## Matching a wanted formation energy within crystals of space group P1

Here 12 crystals of space group P1 are checked one at a time for a formation energy of -1.7770 eV/atom, to within 0.0800 eV/atom, using PBEsol in VASP 6.6.1.

From earlier calculations, we already know the volume per atom of every candidate. The table lists them.

| candidate | volume per atom (Å³) |
|---|---|
| Al2TeSe2 | 26.886 |
| MgZnCd2Te2Se2 | 29.064 |
| Hg2GeSnSb3P | 30.121 |
| ZrSiGeSnO8 | 20.323 |
| Zn2CdHgS4 | 22.012 |
| MgZnCdO3 | 13.202 |
| HfSi2Ge2Sn3O16 | 17.321 |
| AlIn3P2O10 | 12.353 |
| GeSn3Se2S6 | 27.434 |
| Ag4SiGeS6 | 20.950 |
| Zn2Sn2SbAsP2 | 24.941 |
| Mg2Ag4Ge2Te5S3 | 27.216 |

The choice is guided by earlier results for crystals of space group P1. There, crystals with a larger volume per atom mostly had a higher formation energy.

First up is MgZnCd2Te2Se2, with a formation energy of -0.6083 eV/atom. That is too high, so next is a crystal with a smaller volume per atom. This is Ag4SiGeS6, at 20.950 Å³, and it gives -0.3042 eV/atom. Against the rule of thumb, Ag4SiGeS6 ends up further from the target. The volume per atom is not the only thing that matters here. Since the result is too high, we turn to MgZnCdO3, which has a smaller volume per atom (13.202 Å³). It gives -1.7269 eV/atom. That matches -1.7770 eV/atom within the tolerance, so this is our crystal.